# A target minimum direct gap among crystals of space group R-3m that contain nitrogen

The task: find one of 9 crystals of space group R-3m that contain nitrogen whose minimum direct gap is 3.23 eV, within 0.09 eV. We calculate candidates one by one with SCAN in GPAW. Before these calculations we relax all structures with PBE.

The table gives the known mean atomic mass of each candidate.

```
candidate  mean atomic mass (u)
InAlN2                    42.45
YInN2                     57.94
ScAlN2                    24.99
ZnGeN2                    41.51
GaInN2                    53.14
ZnSnN2                    53.03
ScInN2                    46.95
ScGaN2                    35.67
ZnSiN2                    30.37
```

We draw on earlier results for crystals of space group R-3m that contain nitrogen. In these, a higher mean atomic mass mostly means a smaller minimum direct gap. That steers the choice.

InAlN2 goes first. It gives 2.52 eV. Below the target. Next comes ScGaN2, with a lower mean atomic mass of 35.67 u. It gives 3.10 eV. Fit a straight line to the last two results. The target sits at a mean atomic mass of about 34.15 u. ZnSiN2, with 30.37 u, is the best match left and yields 3.19 eV. This crystal meets the target. No further calculation is needed.